Among 12 crystals that contain tin, we look for one whose band gap equals 1.97 eV, within 0.10 eV, calculating one candidate after another with LAK in VASP. All calculations use structures relaxed beforehand with PBE. Below, each candidate appears with its known mean atomic mass.

| candidate | structure | mean atomic mass (u) |
|---|---|---|
| Nb6HgSn | Pm-3 | 109.6 |
| Pd3Sn | Cu3Au type | 109.5 |
| Sr2SnPbO6 | C2/m | 59.7 |
| Si3Ge4Sn | Amm2 | 61.7 |
| Sr2HfSnO6 | C2/m | 56.8 |
| CuSnPF | P4/mmm | 58.1 |
| MgSnN2 | P3m1 | 42.8 |
| LaSn2Pb | P4/mmm | 145.9 |
| GeSnC2 | P3m1 | 53.8 |
| HfSi2SnO8 | Cmm2 | 40.1 |
| Ir5Sn7 | I4mm | 149.3 |
| HfSnO4 | P-4m2 | 60.2 |

The search draws on earlier results for crystals that contain tin, which show that a higher mean atomic mass mostly comes with a smaller band gap.

The first candidate is Nb6HgSn, with a band gap of 0.00 eV. Since the value is too low, the next choice is Si3Ge4Sn, with a lower mean atomic mass of 61.7 u. The calculation returns 0.48 eV. The result lies below the target. We move to a lower mean atomic mass and take HfSi2SnO8 (40.1 u), which yields 3.39 eV. A linear estimate from the last two results points to a mean atomic mass near 50.6 u. The closest remaining candidate is GeSnC2, at 53.8 u, and it yields 1.97 eV. This meets the target of 1.97 eV, and the search stops after four runs.